### Adjusting the biaxial strain in the (0001) plane to reach a set density in ZnS (P3m1)

At which biaxial strain in the (0001) plane does the density of ZnS (P3m1) come to 4.393 g/cm³, within 0.009 g/cm³? This was determined from PET-OMAD-S+D3(BJ) calculations performed in UPET. Runs are available at -3, -2, -1 and 0 % and at no other settings.

The search started at 0 %, where the value obtained was 4.331 g/cm³. The value obtained so far was too low. Since stretching a crystal usually lowers its density, the next run used −1 %, which gave 4.389 g/cm³. With this value inside the tolerance, the search was concluded.